Searching over the biaxial strain in the (010) plane for a wanted mean nearest-neighbour distance of AlGaSbP (Pmm2)

The mean nearest-neighbour distance of AlGaSbP (Pmm2) depends on the biaxial strain in the (010) plane. We look for the biaxial strain in the (010) plane that gives 2.4410 Å, within 0.0020 Å. For this we run PBEsol calculations in the unnamed plane-wave code. Settings in between cannot be run. The allowed settings are -2, -1, 0, +1 and +2 %.

A first run at +1 % gives 2.4711 Å. The last result was too high. The next step follows from the fact that stretching a crystal usually moves its atoms apart. We therefore try 0 %. The run gives 2.4620 Å. By a straight line through the last two points, the target lies at about -2.3 %. We run at -2 %, the nearest setting. This gives 2.4413 Å. The value lies within the tolerance. We stop after three runs.